Search over pressure for a given lattice parameter a in CaCuSnO4 (I4mm)

This section looks for the pressure at which the lattice parameter a of CaCuSnO4 (I4mm) is 3.7930 Å, within 0.0020 Å. All runs use MACE-MPA-0 in MACE. The accessible settings are limited to 0, 1.5, 3 and 6 GPa, and no intermediate values can be run.

Starting at 0 GPa, the result is 3.8074 Å. It is known that pressure usually shortens the lattice parameters. With the current value too high, the search moves to 1.5 GPa, and the run returns 3.7974 Å. This moved toward the target without reaching it, so 6 GPa is tried next and gives 3.7698 Å. Between 1.5 GPa and 6 GPa the target is crossed, so a run at 3 GPa follows, giving 3.7878 Å. No setting meets the tolerance. The target of 3.7930 Å lies between the results for 1.5 GPa and 3 GPa, which are neighbouring settings, but neither result is close enough. The closest is 1.5 GPa, with 3.7974 Å. A straight line between the two results reaches the target at about 2.2 GPa.